# Finding the thickness of a film with (11-20) faces that gives NbMoN2 (P-6m2) a chosen surface energy

For NbMoN2 (P-6m2), I searched for the thickness of a film with (11-20) faces that gives a surface energy of 1.78 J/m² within 0.01 J/m², using calculations with PBE in VASP. My calculations are limited to the settings 4.4, 5.9, 7.4 and 8.9 Å.

My first run, at 5.9 Å, gave 1.66 J/m².

The first result was too low. To see which direction would bring it up, I also calculated at 8.9 Å and got 1.58 J/m².

Since the value moved away from the target, I turned around and tried 4.4 Å, which gave 1.78 J/m².

The result is within the tolerance, which ended the search after three runs.